Which of these 8 crystals of space group Fm-3m that contain tungsten comes to a longitudinal speed of sound of 5.11 km/s, within 0.10 km/s? Each is calculated in turn with PBE using VASP 6.6.1.

Previous calculations supply the following values of volume per atom:

```
candidate  volume per atom (Å³)
CrW3                       15.1
Ta3W                       17.6
NbW3                       16.5
Tl2WCl6                    28.2
TaW3                       16.5
Rb2WCl6                    29.5
Cs2WCl6                    32.6
K2WCl6                     27.7
```

Previous work on crystals of space group Fm-3m that contain tungsten shows that their volumes per atom and longitudinal speeds of sound mostly move in opposite directions, which guides the selection.

The calculation for K2WCl6, the first candidate, gives 2.56 km/s. The last value is too low. A smaller volume per atom points to CrW3, at 15.1 Å³, which gives 5.31 km/s. Too high. The next candidate should have a larger volume per atom, so we take NbW3 (16.5 Å³). Its result is 5.15 km/s. That settles the search: this crystal is the one wanted.